Finding a wanted effective electron mass among crystals that contain tellurium

Using the unnamed code with PBEsol, we go through 15 crystals that contain tellurium, one at a time, to find an effective electron mass of 0.458 mₑ within 0.020 mₑ. Here is the minimum direct gap of each candidate, as found in earlier calculations.

| candidate | structure | minimum direct gap (eV) |
|---|---|---|
| Zn3HgTe3S | Pmm2 | 0.50 |
| MgZnCd2Te4 | Amm2 | 0.96 |
| LaBiTeO2 | I4mm | 1.25 |
| MgCdTe2 | P-4m2 | 1.43 |
| Pb2TeSe | R-3m | 0.42 |
| Zn5Te3S2 | R3m | 0.30 |
| Sc2Ag2TeSe3 | Fmm2 | 1.25 |
| MgTe3 | P-42_1m | 0.60 |
| Zn2CdTe3 | P6_3mc | 0.85 |
| MgPb2TeO6 | Fm-3m | 2.59 |
| Mg2CdHgTe4 | P3m1 | 0.57 |
| MgZnHgTe3 | Imm2 | 0.67 |
| Zn2TeSe | R3m | 0.51 |
| Ba2CaTeO6 | Fm-3m | 3.39 |
| MgZn3Te2Se2 | P3m1 | 0.41 |

Earlier results for crystals that contain tellurium show that those with a larger minimum direct gap mostly have a larger effective electron mass. We use this to guide the choice. The search begins with MgZnHgTe3, which gives 0.067 mₑ. With the result below the target, the next choice is MgPb2TeO6, which has a larger minimum direct gap of 2.59 eV. Its result is 0.467 mₑ. This crystal is the one we were looking for, and the search stops here.